## Identification of a crystal with a prescribed volume per atom among crystals that contain cobalt

To identify which of 14 crystals that contain cobalt reaches a volume per atom of 11.999 Å³ within 0.100 Å³, the volume per atom is calculated candidate by candidate with PBEsol as implemented in the unnamed code.

The mean atomic mass is already known for each candidate and is listed in the following table.

| candidate | mean atomic mass (u) |
|---|---|
| Y2MnCo2Ni (Pmna) | 68 |
| TiCoIr (Imma) | 100 |
| ZnFe2Co4Si (P4/mmm) | 55 |
| Fe4CoNi3 (R3m) | 57 |
| MgCo3O4 (P3m1) | 33 |
| CoW (CsCl type) | 121 |
| Fe5CoNi2 (Cmm2) | 57 |
| HfAlCoRh (P4mm) | 92 |
| CoCu2Ag2Rh3 (P1) | 89 |
| CoS2 (Pa-3) | 41 |
| Mn4Co3Pt (P4/mmm) | 74 |
| Fe2Co3Ni3 (P4mm) | 58 |
| MnCoGe (P6_3/mmc) | 62 |
| Al3CoRhRu (Amm2) | 57 |

Earlier results indicate that, within crystals that contain cobalt, the volume per atom mostly rises with the mean atomic mass: those with a higher mean atomic mass have a larger volume per atom. The search was directed on this basis.

1. The first crystal examined is ZnFe2Co4Si, and its volume per atom is 10.845 Å³.
2. The value is too low, and Mn4Co3Pt, having a higher mean atomic mass of 74 u, is therefore examined. It gives 11.963 Å³.

This crystal meets the target within the tolerance and is thus the one being looked for.